For AlInCu2O4 (P-3m1), the biaxial strain in the (0001) plane is sought at which a density of 5.848 g/cm³ is obtained, with a tolerance of 0.010 g/cm³. All runs were carried out with MACE-MPA-0+D3(BJ) in MACE. The set of settings for which runs are possible is limited to -2.4, -1.6, -0.8 and 0 %.

The initial run is performed at 0 % and gives 5.784 g/cm³. Because stretching a crystal usually lowers its density, and the current value is too low, the search was moved to -1.6 %. There, 5.929 g/cm³ was obtained. The last two runs define a straight line that meets the target near -0.71 %. The closest setting that can be used is -0.8 %, which gives 5.855 g/cm³. This is within the tolerance of the target, 5.848 g/cm³, and the search was ended after three runs.